# Finding the biaxial strain in the (001) plane at which Pt (fcc) reaches a target strain normal to the plane

This search varies the biaxial strain in the (001) plane for Pt (fcc) until its strain normal to the plane comes within 0.400 % of -4.436 %. Each run uses PBE in Quantum ESPRESSO 7.5. Runs are possible only at -3, -1.5, +1.5 and +3 %.

At +1.5 %, the first result is -2.208 %. With the value too high, the search turns to +3 %, because a crystal that is stretched in a plane usually gets thinner across it. The run gives -4.457 %. With this result inside the tolerance, the search ends. It takes two runs in all. The runs, interpolated, place exactly -4.436 % at roughly +2.99 %.